### Finding a crystal with a set band gap among crystals that contain zinc

One of 16 crystals that contain zinc is wanted whose band gap is 2.68 eV within 0.09 eV. The band gap comes from PBEsol runs in FLEUR MaX-R8.1, one crystal per run. The calculations use structures relaxed previously with HSE06.

For all candidates, the mean atomic mass is known in advance:

| candidate | structure | mean atomic mass (u) |
|---|---|---|
| ZnGa2CdCu2S6 | P1 | 53.06 |
| ZnSnP2 | I-42d | 61.51 |
| Sc2ZnO4 | R3m | 31.33 |
| ZnGa2SiAs4 | I-42m | 66.57 |
| ZnO | rock salt | 40.69 |
| ZnCdSi2As4 | I-4 | 66.71 |
| ZnHgPbSe3 | P3m1 | 118.35 |
| Zn2SeS | P-4m2 | 60.45 |
| Zn2GaPN4 | I-4 | 35.94 |
| Mg5ZnO6 | P-6m2 | 23.57 |
| MgZn2P2 | P-3m1 | 43.40 |
| SrZnO2 | Cmcm | 46.25 |
| ZnAl2SiAs4 | I-42m | 55.89 |
| ZnS | zinc blende | 48.72 |
| ZnSiO3 | R-3 | 28.29 |
| ZnGa2O4 | spinel | 38.40 |

The mean atomic mass serves as a guide here, since earlier results for crystals that contain zinc show that a higher mean atomic mass mostly comes with a smaller band gap.

The first candidate is ZnO, with a band gap of 0.86 eV. Since that is too low, Mg5ZnO6, with a lower mean atomic mass of 23.57 u, is next. Result: 2.62 eV. This crystal matches the target value 2.68 eV, so the search stops after two runs.